Reaching a set mean nearest-neighbour distance in ScN (rock salt) by changing the thickness of a film with (001) faces

Target: a mean nearest-neighbour distance of 2.2038 Å for ScN (rock salt), with a tolerance of 0.0010 Å. We vary the thickness of a film with (001) faces and calculate each case with PBE in VASP 6.6.1. Only 6.8, 11.3, 15.8 and 20.3 Å are possible settings for a run here.

The first run, at 20.3 Å, gives 2.2305 Å. The first run used an end of the available range and gave a value above the target. Only settings on one side remain, so 11.3 Å is run next. It gives 2.2088 Å. That step went the right way but not far enough, so we go on to 6.8 Å. It gives 2.2036 Å. That is inside the tolerance. No further runs are needed.